Among 11 crystals that contain silicon, we search for one with a longitudinal speed of sound of 8.7 km/s, within 0.2 km/s. Candidates are calculated one at a time with MACE-MPA-0 in MACE.

The table lists the known mean atomic mass of every candidate.

| candidate | structure | mean atomic mass (u) |
|---|---|---|
| ZrNiRuSi2 | I-4m2 | 61.4 |
| HfTiSiGeO8 | I-4m2 | 37.9 |
| TiSi2SnO8 | Pmmm | 29.2 |
| HfCoNiSi2 | C2/m | 70.5 |
| CuSiH2O4 | Pm | 19.7 |
| ZrTiMoSi6 | P2 | 44.8 |
| SiGeSn2 | Pm | 84.5 |
| SiC | zinc blende | 20.0 |
| Ga4SiGeSe2 | I-4 | 67.2 |
| Nb2CrSi6 | C222 | 45.1 |
| VW3Si8 | Cmmm | 68.9 |

For crystals that contain silicon, earlier results show that a higher mean atomic mass mostly goes with a lower longitudinal speed of sound, and the choice of candidates follows this.

We start with SiC, which gives 11.7 km/s. To lower the result, ZrTiMoSi6 is chosen for its higher mean atomic mass of 44.8 u. It gives 8.2 km/s. The last two results, joined by a straight line, point to a mean atomic mass of about 41.3 u. The nearest candidate left is HfTiSiGeO8 (37.9 u), which gives 7.2 km/s. The result for HfTiSiGeO8 runs against the rule of thumb and away from the target, showing that more than the mean atomic mass counts. The search goes on. To raise the result, TiSi2SnO8 is chosen for its lower mean atomic mass of 29.2 u. It gives 8.8 km/s. The result is within tolerance, and the search ends with this crystal after four runs.